**Finding a crystal with a given longitudinal speed of sound among crystals that contain oxygen**

The task is to find, among 8 crystals that contain oxygen, one with a longitudinal speed of sound of 4.8 km/s to within 0.1 km/s. I run r2SCAN in the unnamed code for one candidate after another. The volume per atom of each candidate is known from earlier calculations and is listed below.

```
candidate   structure  volume per atom (Å³)
Ba2InOsO6       Fm-3m                13.970
AlGaCu2O4        R-3m                10.391
Ga2CdO4           I-4                14.300
ScAlGaInO6         R3                10.573
ScGaSiGeO7         P1                11.261
YAlO3             R32                11.370
LiAgO          I4/mmm                13.182
Ir3RuO8          Immm                10.556
```

Earlier results for crystals that contain oxygen show that those with a larger volume per atom mostly have a smaller value of longitudinal speed of sound. I use this to choose the next candidate.

1. I start with ScAlGaInO6, which gives 7.8 km/s.
2. Above the target. A crystal with a larger volume per atom comes next, Ga2CdO4 with 14.300 Å³, giving 4.8 km/s.

This crystal meets the target, and I end the search.